### Strain along [001] under uniaxial stress as a means to set the band gap of In2TeS (Pmn2_1)

We determine, with mTASK in VASP 6.6.1, the strain along [001] under uniaxial stress at which In2TeS (Pmn2_1) attains a band gap of 1.88 eV to within 0.02 eV. The calculations use structures previously relaxed with r2SCAN. The accessible settings are restricted to -1, 0, +1 and +2 %.

At 0 %, the result is 1.99 eV. The result lies above the target. To find the direction, we calculate at −1 % and obtain 2.10 eV. A linear estimate from the last two runs points to about +1.0 %. We run the nearest setting, +1 %, and obtain 1.87 eV. This is within tolerance, and the search ends.